For BeTe (zinc blende), the strain along [110] under uniaxial stress is to be found at which the density equals 5.16 g/cm³ within 0.01 g/cm³. To this end, a series of calculations is performed in the unnamed code with HSE06. Runs were possible at -2.4, -1.2, 0, +1.2 and +2.4 % only, and the discussion below is confined to these settings.

At 0 %, the initial calculation yields a value of 5.09 g/cm³. At -1.2 %, the calculation gives 5.12 g/cm³. This setting was selected because the preceding value was too low and because stretching a crystal usually lowers its density. The straight line defined by the last two results crosses the target at roughly -2.8 %. The run at -2.4 %, the nearest setting, gives 5.16 g/cm³. This lies within the tolerance, and the search therefore ends after three runs.